Finding the biaxial strain in the (0001) plane that gives ScGa2InO6 (R3) a chosen minimum direct gap

We want to find the biaxial strain in the (0001) plane at which ScGa2InO6 (R3) has a minimum direct gap of 5.55 eV, give or take 0.02 eV. To get there we run PBE0 calculations in VASP. We took the structures as relaxed with r2SCAN and did not relax them again. The list of possible settings is short: -1.5, -0.75, 0, +0.75 and +1.5 %. Nothing outside that list can be run.

The first run is at 0 %, and it gives 5.39 eV. The value is below the target, and one point doesn't show us the direction. A second run at -0.75 % gives 5.47 eV. A straight line through the last two runs reaches the target at about -1.50 %. The nearest setting we can use is -1.5 %, and it gives 5.55 eV. That falls within the tolerance, so we are done.